The task is to find the biaxial strain in the (001) plane at which YScSi2O7 (C2) has a minimum direct gap of 4.741 eV, within 0.010 eV, using PBE in Quantum ESPRESSO. Calculations are available only at the following settings: -2, -1, 0, +1 and +2 %.

Starting at -2 %, the value comes out as 4.889 eV.

Because the first setting lay at the limit of the range and the value came out too high, only one side is left to search. The run at 0 % gives 4.835 eV.

The direction was right and the distance too short. At +1 %, the value is 4.736 eV.

The value falls inside the tolerance around the target, 4.741 eV, and the search ends.

An interpolation between the runs gives about +0.95 % for exactly 4.741 eV.